Among 10 crystals of three elements, we look for a volume per atom of 19.21 Å³, give or take 0.50 Å³. The candidates are calculated one after another using r2SCAN in the unnamed plane-wave code. For every candidate, the mean atomic mass is already known and listed here.

```
candidate	structure	mean atomic mass (u)
TiSiC2	P6_3mc	25
Al2AgAu	Pm	90
Hf3CuN4	Pm-3m	82
AlAsN2	P3m1	32
AgPd2Sn	P-6m2	110
AgSi2P3	Imm2	43
Li3InO2	Cmme	28
ZrHfH4	Fd-3m	46
SiGe2Sn	Pmn2_1	73
Pb2TeSe	P3m1	155
```

Earlier results for crystals of three elements show that those with a higher mean atomic mass mostly have a larger volume per atom. We use this to guide the choice.

We start with Li3InO2, whose volume per atom comes out as 14.01 Å³.

Too low. We move to ZrHfH4, whose mean atomic mass is higher at 46 u, and get 8.93 Å³.

This time the rule of thumb fails: ZrHfH4 takes us further from the target, which shows that the mean atomic mass alone does not decide the outcome. We continue. With the result below the target, the next choice is Al2AgAu, which has a higher mean atomic mass of 90 u. Its result is 17.03 Å³.

Drawing a straight line through the two latest results suggests a mean atomic mass of about 102 u. The closest remaining candidate is AgPd2Sn (110 u), which gives 19.49 Å³.

That meets the target of 19.21 Å³, and this crystal is the one we were after.